## Tuning the minimum direct gap of CdI2 (P3m1) by number of layers

For CdI2 (P3m1), the question was at which number of layers its minimum direct gap would equal 2.455 eV, to within 0.004 eV. Runs with PBE+D3(BJ) in VASP were made to answer it. Only the settings 1, 2, 3 and 4 layers were available for the runs.

At 1 layer, the first run gave 2.657 eV. At the outermost setting the value was too high. This left the settings on one side only, and of these 3 layers was taken next. It gave 2.466 eV.

Continuing in the same direction as the last step, a run at 4 layers gave 2.456 eV. Since this fell within the tolerance, the search stopped after three runs.